## Which of the crystals of three elements has the wanted Debye temperature

A Debye temperature of 466.0 K, to within 20.0 K, is wanted from among 11 crystals of three elements. The Debye temperature is worked out in the unnamed plane-wave code with r2SCAN, one crystal at a time.

The mean nearest-neighbour distance of every candidate is already known from earlier calculations. The values are these.

\begin{tabular}{lr}
\hline
candidate & mean nearest-neighbour distance (Å) \\
\hline
Cu4BrCl3 (P-43m) & 2.3359 \\
MgNb2O6 (C2/m) & 1.8719 \\
GeSn4C3 (P-43m) & 2.2833 \\
Hg4TeS3 (P-43m) & 2.6176 \\
LuB2C2 (P4/mbm) & 1.7338 \\
HfRuN (P3m1) & 2.1544 \\
Al5GaAs6 (P31m) & 2.4554 \\
MgZnSe2 (P3m1) & 2.4855 \\
TiAlRu2 (Heusler) & 2.6209 \\
ZrAu7Pt (Imm2) & 2.8094 \\
TiCo6Mo (P-6m2) & 2.4424 \\
\hline
\end{tabular}

For crystals of three elements, earlier results link a larger mean nearest-neighbour distance with a lower Debye temperature in most cases. That trend steers the choice of candidate. The search starts with ZrAu7Pt, whose Debye temperature comes out at 133.2 K. Too low. The next candidate should have a smaller mean nearest-neighbour distance, so GeSn4C3 (2.2833 Å) is tried. It gives 389.2 K. On a linear estimate the target needs a mean nearest-neighbour distance of about 2.1255 Å. Among the remaining candidates, HfRuN is closest at 2.1544 Å. Its result is 315.9 K. Against the rule of thumb, HfRuN ends up further from the target. Clearly mean nearest-neighbour distance is not the only factor. The search goes on. Since the value is too low, MgNb2O6 is chosen for its smaller mean nearest-neighbour distance of 1.8719 Å. Its result is 478.1 K. The crystal matches the target of 466.0 K, so no further crystals need checking.